Zr6CN5 (C2/m) with the biaxial strain in the (010) plane varied to match a required density

Task: find the biaxial strain in the (010) plane that gave Zr6CN5 (C2/m) a density of 6.974 g/cm³, to within 0.008 g/cm³. The calculations were done with PBE in VASP 6.6.1. The available settings were 0, +0.5, +1 and +1.5 %, and no calculations were made between or beyond them.

Starting at 0 %, we found 7.084 g/cm³.

At this stage the value was too high. It is known that stretching a crystal usually lowers its density. The search therefore continued with +0.5 %, and the result was 7.027 g/cm³.

According to a straight line through the two latest points, the target lay near +0.96 %. A run at +1 %, as close to this as possible, gave 6.971 g/cm³.

The value was within the tolerance of the target, which ended the search.